# Solution: choosing the biaxial strain in the (001) plane that gives Ga4As3P (I-42m) its wanted band gap

Using PBE in Quantum ESPRESSO, runs at several settings of biaxial strain in the (001) plane are made until the band gap of Ga4As3P (I-42m) lies within 0.01 eV of 0.61 eV. The setting must be one of -4.5, -3, -1.5 and 0 %, as no other runs are possible.

A first calculation at 0 % yields 0.50 eV.

Result of the first run: too low, at an extreme setting. That leaves the settings on one side only. Next: −1.5 %, which gives 0.57 eV.

From the last two runs, a linear estimate gives about −2.4 %. Of the settings available, −3 % is nearest: 0.64 eV.

Neither −3 % nor −1.5 % gives a result within the tolerance, although the target of 0.61 eV lies between them and no setting exists in between. The nearer one is −3 %, which gives 0.64 eV. Interpolating linearly, the target would be reached at about −2.4 %.

Each run mentioned above appears in the following table, in the order it was made.

| strain (%) | band gap (eV) |
|---|---|
| 0 | 0.50 |
| −1.5 | 0.57 |
| −3 | 0.64 |